## Adjusting the electronic permittivity of LiZnPS4 (I-4) by varying the pressure

The aim of this experiment is to find the pressure at which LiZnPS4 (I-4) has an electronic permittivity of 4.899, with a tolerance of 0.010. The runs use PBE in the unnamed code. Calculations are available only at the following settings: 0, 0.5, 1 and 2 GPa.

The first run, at 0 GPa, gives 4.804.

The starting setting was the most extreme one available, and the value it produced was too low. It follows that the answer must lie among the settings on one side only. The next step therefore takes 0.5 GPa, with the result 4.852.

Assuming a straight-line dependence through the last two runs, the target would be met at about 0.99 GPa. At 1 GPa, the nearest available setting, the result is 4.900.

With this the target of 4.899 is met within the tolerance, and the search is complete.